The task is to determine at which strain along [11-20] under uniaxial stress the density of TaMoN2 (P-6) comes to 11.54 g/cm³ within 0.01 g/cm³. Each run is a PBEsol calculation in VASP. Only the settings 0, +1, +2 and +3 % are open to calculation, so the search proceeds over this list alone.

The first run, at +3 %, gives 11.42 g/cm³. So far the value is too low. Since stretching a crystal usually lowers its density, the next setting should lie on the side that corrects this, and we therefore try +2 %, which gives 11.46 g/cm³.

From a linear estimate through the last two runs, the target should lie near 0.0 %. The closest setting on offer is 0 %, which gives 11.54 g/cm³. The result is within the tolerance of the target, so we stop here, having made three runs.